Target: an elastic constant C12 of 122.7 GPa for ZnO (wurtzite), tolerance 3.0 GPa. Variable: pressure. Calculations: PET-OMAD-S in UPET. Calculations can be carried out for 0, 4, 8 and 12 GPa only, and at no other setting.

The first run, at 12 GPa, gives 183.6 GPa. The first run used an end setting of the range and the result was too high. Only settings on one side remain. The next run uses 4 GPa, which gives 142.4 GPa. From a straight line through the two latest results, the target falls at roughly 0.2 GPa. The closest available setting is 0 GPa. It yields 123.2 GPa. This satisfies the tolerance, so no further runs are needed. Total: three runs.